Calculations with r2SCAN+rVV10 in the unnamed code are used to find out at which pressure the density of GaInTe2 (I4/mcm) equals 6.334 g/cm³, to within 0.030 g/cm³. No run can be made at settings other than 0, 1, 2 and 4 GPa.

The starting point is 4 GPa, and the result there is 6.835 g/cm³.

Because pressure raises the density, and the value so far is too high, the workflow moves to 1 GPa. This run gives 6.340 g/cm³. This result is within the tolerance, so the search ends here.